For PtGe3TeSe3 (P4/mmm), the transverse strain depends on the strain along [110] under uniaxial stress. The search seeks a transverse strain of 0.43 %, within 0.08 %. The calculations use UPET 0.3.1 with PET-OMAD-S. Runs can be made at -2, -1, +1 and +2 % only.

At +2 %, the first result is -0.80 %.

The last result was too low. In general, a crystal that is stretched in one direction usually shrinks across it. This led to +1 % as the next setting, with a result of -0.40 %.

The last two runs define a straight line. It meets the target at about -1.1 %. The next run is at -1 %, the nearest setting. The result is 0.40 %.

This is close enough to the target. The search took three runs in all.